Question for this entry: which of the 12 crystals with the wurtzite structure reaches a lattice parameter a of 4.22 Å (within 0.05 Å)? Each candidate gets its own MACE-MPA-0+D3(BJ) calculation in MACE. I list the known mean atomic mass of every candidate here:

```
candidate  mean atomic mass (u)
CdO                          64
CdS                          72
ZnTe                         96
GaSb                         96
AlP                          29
GaN                          42
InP                          73
AlN                          20
BeS                          21
LiI                          67
CuI                          95
GaAs                         72
```

Among crystals with the wurtzite structure, a higher mean atomic mass has mostly gone with a larger lattice parameter a in earlier results, so I let that guide the choice. I started with CdS and got 4.15 Å. That falls short, so I went to a higher mean atomic mass with InP (73 u): 4.18 Å. That matches 4.22 Å within tolerance, so I have my crystal.